This part looks for the thickness of a film with (001) faces that gives Mg2ZnO3 (Immm) a minimum direct gap of 1.334 eV, within 0.040 eV. All runs use PBEsol in VASP. Calculations are only available at the following settings: 4.5, 9, 13.5 and 17.9 Å.

We start at 4.5 Å, which gives 0.404 eV. A first run at the outermost setting gave a value that was too low. The only way to go from there is toward the other end, so we tried 13.5 Å next and got 1.445 eV. The runs at 4.5 Å and 13.5 Å fall on either side of the target, so we go to 9 Å in between and obtain 1.338 eV. This is close enough to the target of 1.334 eV, and the search ends after three runs.

Below is the full list of runs described so far, in the order in which they were made.

\begin{tabular}{lr}
\hline
thickness (Å) & minimum direct gap (eV) \\
\hline
4.5 & 0.404 \\
13.5 & 1.445 \\
9 & 1.338 \\
\hline
\end{tabular}